### Finding the biaxial strain in the (0001) plane that gives BP (wurtzite) the strain normal to the plane we want

Our goal here is a strain normal to the plane of 0.04 % for BP (wurtzite), within 0.01 %. We vary the biaxial strain in the (0001) plane and calculate each setting with SCAN in VASP 6.6.1. Here the calculations cover -1, -0.5, +0.5 and +1 % and no other settings.

Running first at +0.5 %, we get -0.04 %. Right now we are too low. Here the physics helps: a crystal that is stretched in a plane usually gets thinner across it. That points us to -1 %, which gives 0.09 %. Fitting a straight line to the last two results, we land at roughly -0.42 %. The closest setting is -0.5 %, and there we get 0.04 %. We are within the tolerance now, so we can stop. In total it takes three runs.